# Screening crystals of space group Imma by band gap

We look for a crystal among 11 crystals of space group Imma whose band gap is 1.1 eV, within 0.2 eV. The band gap is calculated with HSE06, using VASP 6.6.1, for one candidate after the other. The crystal structures were relaxed beforehand with r2SCAN, a different method from the one used for these calculations. We already have the mean atomic mass for all candidates, as listed below.

```
candidate  mean atomic mass (u)
HfSnS4                       71
ZnAlInO4                     39
NbInTe4                     120
In2AsP                       84
TiSnO3                       43
GaInAs2                      84
MgZnSiO4                     26
ScZnAlO4                     29
LiBiTeO6                     49
Sr2BiSb2P                   110
ZnAlGaO4                     32
```

The choice of candidate is guided by earlier results for crystals of space group Imma, in which a higher mean atomic mass mostly came with a smaller band gap.

For MgZnSiO4, the first candidate, the calculated band gap is 5.2 eV. Too high. The next choice is In2AsP, with a higher mean atomic mass of 84 u, and it yields 0.0 eV. The linear estimate from the last two results is a mean atomic mass of about 72 u. The closest remaining candidate is HfSnS4, with 71 u, and it yields 1.2 eV. Since this is close enough to 1.1 eV, we have found the crystal and stop here after three runs.